For Si3Sn (R3m), which thickness of a hydrogen-capped film with (11-20) faces gives an electron affinity of 3.357 eV, within 0.010 eV? We answer this with calculations in VASP 6.6.1, using HSE06. All structures had first been relaxed with PBE, and the calculations were then done on them. Only the settings 6.1, 8.1, 10.2 and 12.2 Å are available for calculation.

Starting at 12.2 Å, we obtain 3.398 eV. With the first setting already at the limit of the range and its result too high, every remaining candidate lies on one side. Next in line is 8.1 Å, with a result of 3.271 eV. The results at 8.1 Å and 12.2 Å bracket the target. The next run is therefore at 10.2 Å, between them, and yields 3.350 eV. At 10.2 Å, with 3.350 eV, the target of 3.357 eV is met. This took three runs.